### Finding the biaxial strain in the (0001) plane at which TaFeS4 (P-6m2) reaches a target mean nearest-neighbour distance

We now ask at which biaxial strain in the (0001) plane the mean nearest-neighbour distance of TaFeS4 (P-6m2) reaches 2.388 Å, to within 0.002 Å, and we answer this with calculations using rev-vdW-DF2 in VASP 6.6.1. Here the choice is limited: a run can be performed at 0, +1.5, +3 and +4.5 %, and at no other setting.

The first run, at 0 %, gives 2.376 Å.

So far the result is too low. Physics tells us that stretching a crystal usually moves its atoms apart, and following that hint we move to +3 %, where the value comes out at 2.398 Å.

A straight line through the last two runs reaches the target at about +1.6 %. The nearest available setting is +1.5 %, which gives 2.387 Å.

That falls within the tolerance, so no further runs are needed, and the search is complete after three runs.